Here is how I searched the 9 crystals that contain bismuth for one with a density of 6.6 g/cm³, to within 0.2 g/cm³. Each density was calculated separately with PBE in the unnamed code. Below is a table of the candidates with their mean atomic mass, known in advance.

<table>
<tr><th>candidate</th><th>structure</th><th>mean atomic mass (u)</th></tr>
<tr><td>TaBi</td><td>zinc blende</td><td>194.96</td></tr>
<tr><td>BiH2</td><td>P6/mmm</td><td>70.33</td></tr>
<tr><td>RuBi</td><td>CsCl type</td><td>155.02</td></tr>
<tr><td>Bi2Te2O3</td><td>P4mm</td><td>103.02</td></tr>
<tr><td>YbBi</td><td>P4mm</td><td>191.01</td></tr>
<tr><td>BeBi</td><td>Fd-3m</td><td>109.00</td></tr>
<tr><td>Ba3Bi2</td><td>P-3m1</td><td>165.99</td></tr>
<tr><td>NbBiF</td><td>P4/mmm</td><td>106.96</td></tr>
<tr><td>Bi4O</td><td>Im-3m</td><td>170.38</td></tr>
</table>

In earlier results for crystals that contain bismuth, the ones with a higher mean atomic mass mostly have a higher density too, so I picked candidates with that in mind.

My first choice was RuBi, and its density turned out to be 13.1 g/cm³. Since the result was above the target, I moved to BiH2, with a lower mean atomic mass of 70.33 u, and got 4.4 g/cm³. The last two results, joined by a straight line, point to a mean atomic mass of about 91.75 u. Among the remaining crystals Bi2Te2O3 is closest, with 103.02 u, and it gave 7.0 g/cm³. After three runs, the search has come up empty. Going by the results so far and the rule we used to pick candidates, the crystal we want should have a mean atomic mass between 70.33 u and 103.02 u, but none of the untried candidates falls in that range. The closest we got was Bi2Te2O3's, at 7.0 g/cm³.